A density of states near the Fermi level of 0.608 states/eV per atom, to within 0.010 states/eV per atom, is the aim of a search among 8 crystals of the NiAs type that contain sulfur. Candidates are calculated one at a time with PBE in CP2K 2026.2. The mean nearest-neighbour distance of each candidate is known from earlier calculations and is listed below.

| candidate | mean nearest-neighbour distance (Å) |
|---|---|
| PtS | 2.5682 |
| InS | 2.8625 |
| NiS | 2.3792 |
| LuS | 2.7207 |
| TiS | 2.4785 |
| FeS | 2.3142 |
| VS | 2.3828 |
| ZrS | 2.6377 |

Among crystals of the NiAs type that contain sulfur, a lower density of states near the Fermi level is mostly seen where the mean nearest-neighbour distance is larger, according to earlier results. This guides the selection. The search starts with FeS, giving 1.054 states/eV per atom. Too high a value is obtained, so the search moves to a larger mean nearest-neighbour distance. For LuS, with 2.7207 Å, the result is 0.603 states/eV per atom. With this result, the search is concluded. This crystal meets the target.